The target is an ionisation energy of 6.28 eV, with a tolerance of 0.10 eV, and the candidates are 15 films with (001) faces. Their ionisation energy is calculated one by one with HSE06@PBE in GPAW 26.7.0. The crystal structures used here had been relaxed beforehand with PBEsol.

The band gap of each candidate, known from earlier calculations, is listed in the table below.

| candidate | crystal structure | film | band gap (eV) |
|---|---|---|---|
| RuSe2(001) | Pa-3 | 11.9 Å | 1.19 |
| Hg2P3Cl(001) | C2/c | 11.2 Å | 0.55 |
| HfO2(001) | P4_2/mnm | 8.0 Å | 4.79 |
| PtI2(001) | P2_1/c | 10.2 Å | 1.16 |
| Ge(001) | P4_32_12 | 10.5 Å, H-capped | 1.68 |
| Al2Si2O7(001) | C2/c | 4.4 Å | 5.57 |
| CsHgSe(001) | – | 7 Å, Cs at the surface | 1.59 |
| PbGeO3(001) | C2/m | 13.4 Å | 2.26 |
| Si5Se2O8(001) | – | 9 Å, Se at the surface | 3.53 |
| LiBr(001) | rock salt | 8.1 Å | 6.01 |
| ZrGeO4(001) | I4_1/a | 7.9 Å | 5.70 |
| BiPO4(001) | Cmcm | 14.4 Å | 5.33 |
| Mg5Zn2O7(001) | C2/m | 13.2 Å | 3.70 |
| Si2Te3O10(001) | – | 9 Å, Si at the surface | 4.93 |
| PbTe(001) | rock salt | 9.7 Å | 1.14 |

The choice was guided by a trend seen in earlier results for films with (001) faces, namely that a larger band gap mostly comes with a higher ionisation energy. Starting with Hg2P3Cl(001), the calculated ionisation energy is 5.41 eV. This is too low, so a crystal with a larger band gap is tried next: Ge(001), whose band gap is 1.68 eV. It gives 5.31 eV. The result for Ge(001) moved away from the target, contrary to the rule of thumb, which shows that the band gap is not the only factor. The search nevertheless continues. With the result too low, Si5Se2O8(001) is chosen next for its larger band gap of 3.53 eV. It gives 7.19 eV. A straight line through the last two results puts the target at a band gap of about 2.63 eV. Of the remaining candidates, PbGeO3(001) comes nearest, with 2.26 eV, and it gives 6.22 eV. With this result the search is complete: this crystal is the one that was looked for, and it took four runs to find it.